A screen of crystals of space group Amm2 that contain arsenic for a chosen volume per atom

The task is to find, among 9 crystals of space group Amm2 that contain arsenic, a crystal whose volume per atom is 24.1 Å³, within 0.1 Å³. Each candidate is calculated in turn with r2SCAN as implemented in VASP 6.6.1. For all candidates, the mean atomic mass is known in advance, as given in the following table.

<table>
<tr><th>candidate</th><th>mean atomic mass (u)</th></tr>
<tr><td>Al2Ga2SbAs3</td><td>67.5</td></tr>
<tr><td>Al3InAs2P2</td><td>50.9</td></tr>
<tr><td>Ga3InAs4</td><td>78.0</td></tr>
<tr><td>Al8Sb6AsP</td><td>65.8</td></tr>
<tr><td>Ga3AlAs4</td><td>67.0</td></tr>
<tr><td>Al2In4B2SbAs7</td><td>73.8</td></tr>
<tr><td>AlGa3BiAs3</td><td>83.7</td></tr>
<tr><td>ZnSnAs2</td><td>83.5</td></tr>
<tr><td>Ga8As5P3</td><td>64.1</td></tr>
</table>

Earlier results for crystals of space group Amm2 that contain arsenic show that those with a higher mean atomic mass mostly have a larger volume per atom. This tendency guides the choice among the candidates.

Starting with ZnSnAs2, we obtain a volume per atom of 25.4 Å³.

Since the result is too high, the next candidate should have a lower mean atomic mass. We choose Al2In4B2SbAs7, with 73.8 u, and obtain 23.6 Å³.

From the last two results, a linear estimate suggests a mean atomic mass of about 76.5 u. We therefore calculate Ga3InAs4, whose mean atomic mass of 78.0 u is the closest left, and obtain 24.2 Å³.

This value agrees with the target of 24.1 Å³ within the tolerance, so this crystal is the one looked for.